### A crystal with a chosen volume per atom among crystals that contain indium

There are 13 crystals that contain indium to choose from. We want one with a volume per atom of 14.07 Å³, give or take 0.40 Å³. We calculate one candidate at a time with r2SCAN in the unnamed plane-wave code.

For each candidate, the mean atomic mass is known in advance. The values are listed here.

| candidate | mean atomic mass (u) |
|---|---|
| Y3InN4 (Pm-3m) | 55 |
| In2Ni3Sn (P6/mmm) | 87 |
| InAg2 (Cmcm) | 110 |
| Al2In2BAs5 (R3m) | 67 |
| InCuAu2 (P3m1) | 143 |
| InFe2Pb (Imm2) | 108 |
| In4BiSb3 (I4mm) | 129 |
| In2Ag2SeS3 (C2) | 78 |
| InBiTeO2 (I4mm) | 97 |
| InAuSn2 (P4/mmm) | 137 |
| InPO4 (Cmmm) | 35 |
| In3Au (Fm-3m) | 135 |
| Ba2TaInO6 (Fm-3m) | 67 |

Among crystals that contain indium, a higher mean atomic mass mostly goes with a larger volume per atom. This is known from earlier results. It guided my choice. The first candidate is In3Au. Its volume per atom comes out as 23.61 Å³. The value is too high, so the next crystal needs a lower mean atomic mass. We try Al2In2BAs5 (67 u) and get 23.28 Å³. That value is too high. We move to a lower mean atomic mass and take InPO4, whose mean atomic mass is 35 u. The result is 9.96 Å³. A linear estimate from the last two results gives a mean atomic mass of about 45 u. Y3InN4 is the closest of the remaining candidates, with 55 u. It gives 14.25 Å³. This result is within the tolerance, so the search is over. This is the crystal we wanted.